Pressure as a means of setting the volume per atom of GeO2 (rutile)

For GeO2 (rutile), the question is which pressure brings the volume per atom to 9.313 Å³, within 0.030 Å³. This is answered by calculations with PET-OMat-S in UPET 0.3.1. Runs are limited to 0, 5, 10 and 15 GPa, and no intermediate settings are available.

The initial calculation at 0 GPa yields 9.759 Å³.

So far the value is too high. It is known that pressure lowers the volume per atom. The search therefore moves to 5 GPa, which gives 9.528 Å³.

From the last two runs, a linear estimate puts the target at roughly 9.7 GPa. The run at 10 GPa, the nearest available setting, gives 9.329 Å³.

This agrees with the target of 9.313 Å³ within the tolerance, and the search ends after three runs.